Which of 12 crystals with the spinel structure has a minimum direct gap of 8.415 eV, within 0.200 eV? Candidates are calculated one by one with GLLB-SC in GPAW. Before this step, each structure was relaxed with PBE. Known mean atomic mass for each candidate:

```
candidate,mean atomic mass (u)
ZnIn2O4,51
Al2CdS4,42
ZnAl2S4,35
In2CdO4,58
Mg2SnO4,33
Na2WO4,42
Mg2SiO4,20
Al2HgS4,55
Na2MoO4,29
CaBi2O4,75
ZnAl2O4,26
MgGa2O4,33
```

Among crystals with the spinel structure, earlier results link a higher mean atomic mass to a smaller minimum direct gap in most cases. The search uses this to pick the next candidate.

Run 1, ZnIn2O4: 2.925 eV.

The result is below target, so Mg2SiO4, with a lower mean atomic mass of 20 u, is next. It gives 8.445 eV.

The result is close enough to 8.415 eV, so this crystal is the one. Search finished.